## Finding the share of Bi replaced by Sb that gives Li3Bi (I4/mmm) a target mean nearest-neighbour distance

We look for the share of Bi replaced by Sb at which Li3Bi (I4/mmm) has a mean nearest-neighbour distance of 2.838 Å, within 0.002 Å, using r2SCAN calculations in the unnamed code. Calculations are available only at the following settings: 0, 33.3, 66.7 and 100 %.

Starting at 100 %, the run gives 2.833 Å.

Starting at an extreme setting gave a value below the target. The remaining candidates therefore all lie on one side, and 66.7 % is tried next. The result is 2.841 Å.

Neither 66.7 % nor 100 % gives a result within the tolerance, although the target of 2.838 Å falls between them and no setting lies in between. Of the two, 66.7 % comes closer, with 2.841 Å. A straight line through both results meets the target at roughly 79 %.